### Which of the crystals that contain cadmium has the bulk modulus we want

To find, among 11 crystals that contain cadmium, the one with a bulk modulus of 76 GPa, within 4 GPa, I calculated the candidates one by one using MACE-MPA-0 in MACE 0.3.16. Each candidate's formation energy was already available from earlier calculations, and the table below lists them.

| candidate | structure | formation energy (eV/atom) |
|---|---|---|
| Mg2Zn2CdS5 | Imm2 | −1.0136 |
| CdCu2GeSe2S2 | C2 | −0.3800 |
| EuZnCdP2 | P3m1 | −0.6566 |
| Cd6TeSe3S2 | P3m1 | −0.5948 |
| Mg2CdSe2S | Imm2 | −1.0788 |
| Zn2CdTe2S | Cm | −0.5438 |
| Cd4Te2SeS | C2/m | −0.3789 |
| TiCdB2O6 | R-3 | −2.5143 |
| TlCd3 | R-3m | 0.0361 |
| ZnCdSeS | Pmm2 | −0.6859 |
| Ti3Cd2O8 | R-3m | −2.5172 |

Among crystals that contain cadmium, a higher formation energy has mostly gone with a lower bulk modulus in earlier results, which helped decide which candidate to try.

To begin with I took Cd6TeSe3S2, which gave 40 GPa. To bring the value up, the next candidate needed a lower formation energy, so I took Mg2CdSe2S (−1.0788 eV/atom), which gave 48 GPa. Since the result was below the target, I moved to TiCdB2O6, with a lower formation energy of −2.5143 eV/atom, and got 128 GPa. The short answer is that we did not find it. Everything we have computed points to a formation energy between −2.5143 eV/atom and −1.0788 eV/atom, and the rule guiding the search says the same, yet no remaining candidate sits in that interval. Across all three runs, the result that came closest was that of Mg2CdSe2S, with 48 GPa.